Candidates from a set of 13 crystals of space group Pm are calculated in turn, with rev-vdW-DF2 in VASP, until one has a minimum direct gap within 0.040 eV of 0.758 eV.

The table lists the mean nearest-neighbour distance of each candidate, taken from earlier calculations.

\begin{tabular}{lr}
\hline
candidate & mean nearest-neighbour distance (Å) \\
\hline
Mo4Te5Se3 & 2.624 \\
WTeS & 2.523 \\
AlB5P6 & 1.995 \\
Pb8Te2Se3S3 & 2.960 \\
Al8Se7S & 2.440 \\
SnPb3Te2Se2 & 3.045 \\
Mg2CdSn5Se8 & 2.697 \\
WMoBr4O4 & 2.056 \\
Sc2Sb2Te3Se3 & 2.771 \\
Ge2BiSb3Te8 & 2.984 \\
WSiP2O8 & 1.661 \\
Sn3Pb5TeSe7 & 2.986 \\
W4Se5S3 & 2.471 \\
\hline
\end{tabular}

Among crystals of space group Pm, a larger mean nearest-neighbour distance has mostly gone with a smaller minimum direct gap in earlier results. The choice of candidates follows this.

Sn3Pb5TeSe7 is calculated first and gives a minimum direct gap of 0.245 eV.

This is too low, so a crystal with a smaller mean nearest-neighbour distance is next: Al8Se7S, with 2.440 Å. It gives 1.166 eV.

A straight line through the last two results puts the target at a mean nearest-neighbour distance of about 2.682 Å. Of the remaining candidates, Mg2CdSn5Se8 is nearest, with 2.697 Å. It gives 0.722 eV.

The search is complete. This crystal is the one that was looked for.